The question is which of 9 films with (11-20) faces has a surface energy of 1.598 J/m², to within 0.100 J/m². We answer it with PET-MAD-S 1.6 calculations in UPET, one candidate at a time.

The table below lists the mean nearest-neighbour distance of each candidate from earlier calculations.

| candidate | crystal structure | film | mean nearest-neighbour distance (Å) |
|---|---|---|---|
| Zn2HgTe2Se(11-20) | P3m1 | 4.3 Å | 2.530 |
| ZnGeO3(11-20) | R-3 | 10.0 Å | 1.863 |
| HfNb2VC4(11-20) | R3m | 7.9 Å | 2.112 |
| Ga2PN(11-20) | R3m | 5.3 Å | 2.005 |
| Ga2AsP(11-20) | P3m1 | 7.8 Å | 2.354 |
| InAg3(11-20) | P-6m2 | 7.7 Å | 2.823 |
| ScInN2(11-20) | P3m1 | 5.3 Å | 2.060 |
| LiAgCl2(11-20) | R-3m | 5.6 Å | 2.491 |
| Ti2N(11-20) | R-3m | 4.5 Å | 1.974 |

In earlier results for films with (11-20) faces, the surface energy is mostly lower where the mean nearest-neighbour distance is larger. This guides which candidate we examine next.

We start with Ti2N(11-20), whose surface energy comes out at 2.985 J/m².

This is too high, so we turn to a crystal with a larger mean nearest-neighbour distance: LiAgCl2(11-20), with 2.491 Å, gives 0.386 J/m².

The last two results place the target at a mean nearest-neighbour distance of about 2.250 Å on a straight line. Nearest among the remaining crystals is Ga2AsP(11-20) (2.354 Å), which gave 0.665 J/m².

Since the result is too low, the next candidate has a smaller mean nearest-neighbour distance. For ScInN2(11-20) (2.060 Å), we obtain 1.657 J/m².

With this result, the search finds the crystal that matches the target of 1.598 J/m².